This search concerns CaZn2As2 (P-3m1): which pressure gives a lattice parameter c of 6.7866 Å, within 0.0100 Å? Each run is an r2SCAN calculation in GPAW 26.7.0. The settings available for the runs are 0, 2, 4 and 6 GPa, and no others.

The first run, at 0 GPa, gives 6.9997 Å.

The current value is too high. From physics, pressure usually shortens the lattice parameters. That points us to 4 GPa, and the run gives 6.8487 Å.

A linear estimate based on the last two runs gives 5.6 GPa. Next is 6 GPa, the closest available setting, with a result of 6.7842 Å.

The result matches the target within the tolerance, so we stop here.